**Looking for a crystal with a chosen effective electron mass among crystals that contain aluminium**

My aim was to find a crystal among 11 crystals that contain aluminium with an effective electron mass of 0.095 mₑ, allowing a deviation of 0.020 mₑ. Each candidate was calculated separately with PBE in VASP.

The table below lists the band gap of each candidate, taken from earlier calculations.

| candidate | structure | band gap (eV) |
|---|---|---|
| VAlSn2O8 | I-4 | 1.5 |
| AlGa2As3 | P6_3mc | 0.5 |
| BaScAlB2O7 | R3 | 4.5 |
| Al3Ga3In2N8 | Cm | 1.3 |
| AlGaBAs3 | C222_1 | 1.1 |
| AlIn5P6 | Cm | 0.8 |
| YAlInN3 | Imm2 | 1.2 |
| YSc2AlO6 | R32 | 3.4 |
| AlGaAg2Se4 | I-4 | 0.6 |
| AlIn2N3 | P-3m1 | 0.9 |
| ScAl4Ga3N8 | R-3m | 1.8 |

Since earlier results for crystals that contain aluminium show that a larger band gap mostly means a larger effective electron mass, I used the band gap to decide where to look next.

The search started with AlGaBAs3, whose effective electron mass turned out to be 0.312 mₑ. The value was too high. I therefore picked AlGaAg2Se4, with a smaller band gap of 0.6 eV, and got 0.089 mₑ. So this is the crystal I was searching for, and I stopped at this point.